The task is to find the biaxial strain in the (010) plane at which Si3Ge4Sn (Amm2) has a density of 4.488 g/cm³, within 0.010 g/cm³. The runs use PBE in Quantum ESPRESSO. The set of possible settings is fixed. It consists of -3, -2, -1 and 0 %.

A first calculation at 0 % yields 4.300 g/cm³. Because stretching a crystal usually lowers its density and the current value is too low, the next setting to try is −2 %. This yields 4.429 g/cm³.

A straight line through the last two runs reaches the target at about −2.9 %. The nearest available setting is −3 %. It gives 4.493 g/cm³. The result is close enough to the target 4.488 g/cm³. No further run is needed.